# Finding the biaxial strain in the (001) plane that gives W2Se3S (P2/m) a chosen minimum direct gap

At which biaxial strain in the (001) plane does the minimum direct gap of W2Se3S (P2/m) reach 1.501 eV, within 0.010 eV? Calculations with GFN1-xTB in tblite 0.8.0 answer the question. Calculations are available only at -1, 0, +1 and +2 %.

At +2 %, the first calculation gives 1.706 eV. At the first setting, which lies at the edge of the range, the value was too high. The search continues on the only side left, with +1 %, and the result is 1.686 eV.

The last step helped but fell short, so 0 %, further on, comes next. It yields 1.601 eV. A straight line through the last two runs reaches the target at about -1.2 %. The nearest available setting is -1 %, which gives 1.506 eV. The target is reached within the tolerance, and the search finishes here.